Which pressure yields a mean nearest-neighbour distance of 3.066 Å (within 0.008 Å) for Mg (hcp)? We answer with SCAN calculations in VASP. Runs are possible at 0, 2, 4 and 8 GPa, and at no other setting.

The first run, at 8 GPa, gives 3.001 Å.
We know that pressure usually brings the atoms closer together. With the current value too low, this points to 2 GPa, which yields 3.109 Å.
A straight line through the last two runs reaches the target at about 4.4 GPa. The nearest available setting, 4 GPa, gives 3.067 Å.
The result meets the target 3.066 Å within the tolerance, and we stop here after three runs.